We have 11 crystals that contain lanthanum and want one whose volume per atom is 13.2 Å³, plus or minus 0.3 Å³. One candidate at a time, we calculate it with PBE+U in VASP.

Here's the mean atomic mass of each candidate, known before we start.

| candidate | structure | mean atomic mass (u) |
|---|---|---|
| La3CoO6 | Cmc2_1 | 57.17 |
| LaVF6 | Cmme | 37.98 |
| La8Cr2Ni2O17 | C2 | 55.33 |
| La4Fe2NiO10 | I4/mmm | 52.12 |
| LaMn2F8 | I-42m | 36.43 |
| La4CoO7 | C2/m | 60.55 |
| NaLaCo6O8 | Pm-3 | 40.22 |
| La3GdCl4O4 | Pmm2 | 64.98 |
| CsLaMnO4 | P4/nmm | 55.82 |
| La4ZnCoO8 | Cmmm | 57.71 |
| Cs3LaV2O8 | P2_1/m | 54.82 |

The choice is guided by earlier results for crystals that contain lanthanum, in which a higher mean atomic mass mostly came with a larger volume per atom. First we calculate NaLaCo6O8. The result is 11.8 Å³. We're under the target, so the next candidate should have a higher mean atomic mass. La4Fe2NiO10 has 52.12 u, and it comes out at 13.1 Å³. That meets the target: La4Fe2NiO10 gives 13.1 Å³, after two runs in total.